Which crystal, of 11 carbon vacancies, reaches a defect formation energy of 0.58 eV, within 0.09 eV? Candidates are calculated singly with PET-OMAD-S in UPET.

Known values of the maximum shift of a host atom, from earlier calculations:

| candidate | crystal structure | defect | max. shift of a host atom (Å) |
|---|---|---|---|
| TiTaNbC3 | I4mm | C vacancy (next to 1 Nb, 1 Ta and 4 Ti), cell of 29 atoms | 0.1 |
| TaV2MoC4 | C2/m | C vacancy (next to 1 Mo, 2 Ta and 3 V), cell of 31 atoms | 0.2 |
| HfTi3C2N2 | Pmm2 | C vacancy (next to 6 Ti), cell of 31 atoms | 0.1 |
| Hf2Ti3NbC6 | C2/m | C vacancy (next to 2 Hf, 1 Nb and 3 Ti), cell of 23 atoms | 0.1 |
| MoSi3C4 | P3m1 | C vacancy (site 1 of 4), cell of 31 atoms | 0.2 |
| ScTaC2 | Pmmn | C vacancy (next to 4 Sc and 2 Ta), cell of 31 atoms | 0.1 |
| Ta2VC3 | I4/mmm | C vacancy (next to 5 Ta and 1 V), cell of 29 atoms | 0.1 |
| Si4GeC3 | P-43m | C vacancy, cell of 31 atoms | 0.4 |
| Ti2CO | R-3m | C vacancy, cell of 27 atoms | 0.1 |
| TaNbCN | P3m1 | C vacancy (next to 6 Ta), cell of 31 atoms | 0.1 |
| Zr2CN | Pmmm | C vacancy, +3% biaxial strain in the (100) plane, cell of 31 atoms | 0.1 |

Earlier results for carbon vacancies show that those with a larger maximum shift of a host atom mostly have a lower defect formation energy. This guides the choice of candidate.

First: the C vacancy in Hf2Ti3NbC6. Result: 1.17 eV. Above the target. The C vacancy in MoSi3C4 has a larger maximum shift of a host atom, 0.2 Å, and gives 0.58 eV. That matches 0.58 eV within the tolerance. The search stops after two runs.